We want to find the pressure at which RbPbCl3 (cubic perovskite) has a lattice parameter a of 5.596 Å, give or take 0.010 Å. To get there, we run PBE in VASP. We can only run it at 0, 0.5, 1 and 2 GPa, so those are the settings to pick from.

First try: 0 GPa, which gives 5.704 Å. So far the result is too high. The physics helps here: pressure usually shortens the lattice parameters. Following that, we pick 1 GPa, which comes out at 5.626 Å.

That moved us toward the target but not all the way, so we push on to 2 GPa. It gives 5.561 Å. We end up between 1 GPa and 2 GPa, two adjacent settings whose results straddle 5.596 Å. Neither is close enough. If we pick the nearer, that's 1 GPa at 5.626 Å, and a straight line between the two results crosses the target at around 1.46 GPa.